### Finding the strain along [110] under uniaxial stress at which MgO (rock salt) reaches a target band gap

We sought the strain along [110] under uniaxial stress at which the band gap of MgO (rock salt) reaches 4.21 eV, within 0.01 eV, using PW91 calculations in SIESTA 5.4.2. Within this study, runs can be made at -1.5, -0.75, 0, +0.75 and +1.5 % and at no other setting.

Starting from -0.75 %, we obtain 4.31 eV. The value exceeds the target, and with a single run the direction is unknown. At -1.5 %, a second calculation gives 4.33 eV. Because the previous step led away from the target, we tried +0.75 % instead, which yields 4.21 eV. Since this result is within the tolerance, no further runs were needed. In total, the search took three runs.